Goal: a maximum zone-centre phonon frequency without LO shift of 170.98 cm⁻¹, within 7.00 cm⁻¹. Candidates: 9 crystals that contain nickel. Method: PET-OMat-S in UPET, one candidate per run. Here is the mean nearest-neighbour distance for each candidate, taken from earlier calculations.

```
candidate   structure  mean nearest-neighbour distance (Å)
TiNiBi2Te6         R3                                2.792
Al3Ni3Ru2        Pmm2                                2.493
Co4NiCu5           Cm                                2.458
NiPd            P-3m1                                2.531
Ni3Ag3Sn2        Pmm2                                2.739
Co6NiCu            Pm                                2.464
ThAl8Ni4       I4/mmm                                2.607
MnFeNi3Pt3       Pmm2                                2.605
Ca2TiNiO6      P4/mmm                                2.044
```

Among crystals that contain nickel, earlier results link mean nearest-neighbour distance and maximum zone-centre phonon frequency without LO shift: those with a larger mean nearest-neighbour distance mostly have a lower maximum zone-centre phonon frequency without LO shift. This helps us pick. The search begins with ThAl8Ni4, which gives 367.95 cm⁻¹. Too high. We move to a larger mean nearest-neighbour distance and pick TiNiBi2Te6, whose mean nearest-neighbour distance is 2.792 Å. This gives 170.98 cm⁻¹. This crystal meets the target of 170.98 cm⁻¹. The search ends after two runs.